We have 11 crystals that contain gallium and want the one whose elastic constant C13 is 35 GPa, within 6 GPa. Each candidate gets its own PET-OMAD-S calculation in UPET 0.3.1, one after another. The earlier calculations give us the formation energy of every candidate, as the table shows:

| candidate | structure | formation energy (eV/atom) |
|---|---|---|
| LaZnGaPt | R3m | -0.7399 |
| Al2GaN3 | I-4m2 | -1.1834 |
| GaBN2 | P-4m2 | -0.6653 |
| ScAl2Ga4AsN8 | I-4m2 | -0.6886 |
| AlGa4P5 | I-4 | -0.4339 |
| Ga5BiSb4 | I-4m2 | -0.0856 |
| Ga3InSb3P | R3m | -0.1238 |
| GaInB2N4 | P3m1 | -0.2467 |
| Ga3Pt2 | P-3m1 | -0.6000 |
| Ga3Sb2As | P3m1 | -0.1625 |
| GaPt6Sb | P4/mmm | -0.3271 |

Earlier results for crystals that contain gallium show that a higher formation energy mostly goes with a lower elastic constant C13, and we use that to pick the next candidate.

First up is ScAl2Ga4AsN8, which gives 134 GPa. The result is too high, so a crystal with a higher formation energy comes next: Ga5BiSb4, with a formation energy of -0.0856 eV/atom. It gives 36 GPa. That matches the target of 35 GPa, so this is the crystal the search was after.